Finding a target maximum zone-centre phonon frequency without LO shift among crystals of three elements

Among 10 crystals of three elements, the question is which has a maximum zone-centre phonon frequency without LO shift of 363.06 cm⁻¹, within 20.00 cm⁻¹. To answer it, candidates are calculated in turn with PET-MAD-S 1.6 in UPET.

The mean atomic mass of each candidate is already known and is listed in the table below.

```
candidate,mean atomic mass (u)
Rb4HCl3 (P4/mmm),56
Ge4Sn3Te7 (C2/m),110
GaAlP2 (P-4m2),40
ZrWC2 (Pmm2),75
ZrHfN2 (P6_3/mmc),74
K2BrCl (P4/mmm),48
GaAg2Sn (P-6m2),101
LaRh3Si2 (P6/mmm),84
ZnSiP2 (I-42d),39
BaAgBi (P-6m2),151
```

Earlier data on crystals of three elements show a tendency that helps here. Those with a higher mean atomic mass mostly have a lower maximum zone-centre phonon frequency without LO shift, and the next candidate is chosen accordingly. We begin with Ge4Sn3Te7. Its maximum zone-centre phonon frequency without LO shift comes out as 143.31 cm⁻¹. That is too low, so the next candidate has a lower mean atomic mass: ZrWC2, with 75 u. It gives 641.21 cm⁻¹. Joining the last two results by a straight line, the target falls at a mean atomic mass of roughly 95 u. Among those left, GaAg2Sn with 101 u is nearest, and its result is 167.22 cm⁻¹. A linear estimate through the last two results gives a mean atomic mass of about 90 u. Next is LaRh3Si2, with 84 u, the closest among the remaining candidates. The result is 377.02 cm⁻¹. LaRh3Si2 meets the target with 377.02 cm⁻¹, after four runs.